The question is which biaxial strain in the (001) plane brings the strain normal to the plane of CoNiSb6 (C2/m) to -1.18 % within 0.10 %. It is answered by runs with PBEsol in SIESTA. The available settings are limited to -2, -1, +1 and +2 %.

The search begins at -2 %, which gives 1.53 %. So far the value is too high. It is known that a crystal that is stretched in a plane usually gets thinner across it. This points to -1 % as the next setting. The result is 0.75 %.

The result is still short of the target, though it moved the right way. The next run, at +1 %, gives -0.75 %. By a straight line through the last two results, the target lies at about +1.6 %. The nearest setting available is +2 %. There the result is -1.49 %. The settings +1 % and +2 % are neighbours. The target -1.18 % lies between their results. Neither result is within the tolerance. The closest is +2 %, with -1.49 %. A straight line between the two results reaches -1.18 % at about +1.6 %.